Which biaxial strain in the (010) plane gives ZrO2 (P2_1/c) the wanted density

The target was a density of 5.974 g/cm³ for ZrO2 (P2_1/c), within 0.010 g/cm³, reached by varying the biaxial strain in the (010) plane. The calculations used PBEsol in VASP 6.6.1. Runs were possible only at -1.6, -0.8, 0, +0.8 and +1.6 %.

The search started at 0 %, which gave 5.856 g/cm³. The last value came out too low. As stretching a crystal usually lowers its density, the appropriate side was clear, and -0.8 % produced 5.915 g/cm³. The last two results, joined by a straight line, pointed to about -1.60 %. The nearest setting was -1.6 %, which gave 5.976 g/cm³. This was close enough to 5.974 g/cm³ to end the search. In total it took three runs.